The search varies the share of Pt replaced by Pd until the mean nearest-neighbour distance of Pt4Si3Ge (Pm) matches 2.443 Å within 0.001 Å, using PET-OMat-S in UPET. Runs are possible at 0, 25, 50, 75 and 100 % only.

Starting at 50 %, the calculation gives 2.456 Å.

This is above the target. One run does not show which way to move, so a second run follows at 0 %. It gives 2.443 Å. This meets the target of 2.443 Å within the tolerance, so no further run follows.